The aim is to identify one of 11 crystals that contain titanium with a Young's modulus of 399.7 GPa, accurate to 10.0 GPa, and PET-OMAD-S calculations in UPET are carried out candidate by candidate. For each of the candidates, the formation energy has already been calculated in earlier work, and these values are collected in the table below.

| candidate | structure | formation energy (eV/atom) |
|---|---|---|
| Hf2TiMoN4 | R3m | −1.5087 |
| Ti2MoCN2 | P3m1 | −1.2156 |
| ZrTiTa2W2 | Pmma | 0.1710 |
| TiWC | P3m1 | −0.5405 |
| HfTi7N8 | P2/m | −1.9492 |
| TiGa | P4/mmm | −0.5283 |
| ZrTi2N3 | P2/m | −1.9110 |
| HfTi2CN2 | I4/mmm | −1.5991 |
| Hf3TiH8 | I4/mmm | −0.5793 |
| Ti2WCN2 | P3m1 | −1.1665 |
| TiTa2Nb2C5 | Cm | −0.7497 |

Since earlier results for crystals that contain titanium show that those with a higher formation energy mostly have a lower Young's modulus, the formation energy of each candidate offered a guide to where its Young's modulus would lie.

The search starts with Hf2TiMoN4, for which the calculation gives 289.8 GPa.

The value lies below the target, which points to a candidate whose formation energy is lower. For HfTi7N8, with −1.9492 eV/atom, the result is 398.6 GPa.

The crystal thus satisfies the requirement, and the search concluded after two runs.